# Searching among crystals that contain sulfur for a crystal with a chosen band gap

Calculations at the PBEsol0 level in the unnamed plane-wave code are used here to find, one by one, which of 12 crystals that contain sulfur has a band gap of 2.0 eV, within 0.1 eV. These results rest on structures relaxed earlier with PBEsol. The mean atomic mass is already known for each candidate and is listed below.

```
candidate,structure,mean atomic mass (u)
Cd2SeS,P3m1,83.96
Zn2SeS,P3m1,60.45
Cd4Hg2SeS5,P3m1,90.84
Pb3Te2S,I4/mmm,151.48
Na3S2O,P3,24.85
Cd2HgS3,P3m1,86.93
Na6SO5,P3,20.83
Cd4Hg2Se5S,P3m1,106.48
CuInS2,I-42d,60.62
NaNbS3,R3c,42.42
GaCuS2,I-42d,49.35
Sr2VInS6,Pmm2,53.34
```

For crystals that contain sulfur, earlier results indicate that band gap mostly falls where mean atomic mass is higher. The search uses this to pick candidates. A first calculation on Sr2VInS6 yields 1.2 eV. The value lies below the target. A candidate with a lower mean atomic mass is needed. Na6SO5, at 20.83 u, gives 3.6 eV. From the last two results, a straight line points to a mean atomic mass of about 42.50 u. Closest to that is NaNbS3, with 42.42 u, which gives 2.0 eV. Being within the tolerance, this crystal concludes the search.